Calculations with PBE in VASP are used to find the pressure at which the band gap of Ti2O3 (R-3m) is 0.595 eV, within 0.007 eV. The set of settings at which runs are possible is limited to 0, 1.5, 3 and 6 GPa.

The initial run is made at 0 GPa and yields 0.615 eV.

The search began at an extreme of the available settings. The value obtained there was too high, which leaves only settings on one side. Of these, 1.5 GPa is taken next and gives 0.597 eV. The target is reached at 1.5 GPa, where the value is 0.597 eV. In total, two runs were required.